### Search over pressure for a set volume per atom in Ru (hcp)

For Ru (hcp), the question is which pressure gives a volume per atom of 13.41 Å³, to within 0.02 Å³. It is answered with PBE calculations in GPAW 26.7.0. Runs can be performed only at 0, 2.5, 5, 7.5 and 10 GPa.

The search starts at 5 GPa, which gives 13.51 Å³.

With the result too high and given that pressure lowers the volume per atom, the search moves to 7.5 GPa: 13.41 Å³.

The result is close enough to the target, and no further runs are needed.